# Biaxial strain in the (100) plane as a route to a target mean nearest-neighbour distance in BaSn2PbO6 (Amm2)

The question here is the biaxial strain in the (100) plane at which BaSn2PbO6 (Amm2) attains a mean nearest-neighbour distance of 2.12 Å, within 0.01 Å, and it is answered by calculations with PBEsol in ABINIT 10.8.3. Runs could be performed at -4.5, -3, -1.5 and 0 % and at no other settings.

To begin with, a run at 0 % gives 2.17 Å.

The value so far was too high. Since stretching a crystal usually moves its atoms apart, the next run moved to −1.5 %, which gave 2.15 Å.

Continuing in the same direction to −3 % gives 2.14 Å, since the last step did not go far enough.

The direction was right, the distance not. At −4.5 %, further along, the value is 2.12 Å.

Since this is within the tolerance of the target value, the search was complete after four runs.